Target: a volume per atom of 7.99 Å³ for LiF (rock salt), tolerance 0.01 Å³. Variable: strain along [001] under uniaxial stress. Calculations: PBEsol in VASP. Only the settings -0.8, 0, +0.8 and +1.6 % can be run.

At 0 %, the first result is 8.02 Å³. The current value is too high. Since stretching a crystal usually gives it more volume, the next run uses −0.8 %. It gives 7.99 Å³. The target of 7.99 Å³ is met within tolerance, and the search stops here.